Target lattice parameter c for SbAs3 (Pm): search over pressure

At which pressure does the lattice parameter c of SbAs3 (Pm) come to 5.74 Å, within 0.01 Å? Calculations with PBEsol in VASP are used to answer this. Runs can be performed at 0, 0.5, 1 and 2 GPa, and at no other setting.

A first calculation at 2 GPa gives 5.67 Å. It is known that pressure usually shortens the lattice parameters. As the value was too low, the search moved to 1 GPa, and the result was 5.70 Å.

From a straight line through the two latest runs, the target lies at about -0.33 GPa. The nearest setting available is 0 GPa. It gives 5.74 Å. This is within the tolerance, and the search was stopped after three runs.